Target: a volume per atom of 10.26 Å³ for TiTa2NbN4 (R3m), within 0.01 Å³. The pressure is varied in r2SCAN runs with the unnamed code. Calculations can be done at 0, 2, 4, 6 and 8 GPa and at no other settings.

A first run at 0 GPa yields 10.39 Å³. Because pressure lowers the volume per atom, a value that is too high points to 2 GPa as the next setting. It gives 10.33 Å³.

A straight line through the last two runs reaches the target at about 4.3 GPa. The nearest available setting, 4 GPa, gives 10.27 Å³. That is close enough to the target of 10.26 Å³, and the search stops after three runs.